We wish to determine the pressure for which P (Cmce) has a maximum zone-centre phonon frequency without LO shift of 454.3 cm⁻¹, allowing a tolerance of 0.4 cm⁻¹. Each trial is a calculation with LDA, carried out in SIESTA. The search is restricted to the settings at which runs can be performed, namely 0, 0.5, 1 and 2 GPa.

A first calculation at 0 GPa gives a value of 456.1 cm⁻¹. The first run was made at the extreme setting, and the value obtained is too high. Only settings on one side remain, so 0.5 GPa is taken next. It gives 454.2 cm⁻¹. This value is close enough to 454.3 cm⁻¹, and the search is complete after two runs. Interpolated between the runs, the setting for exactly 454.3 cm⁻¹ is about 0.474 GPa.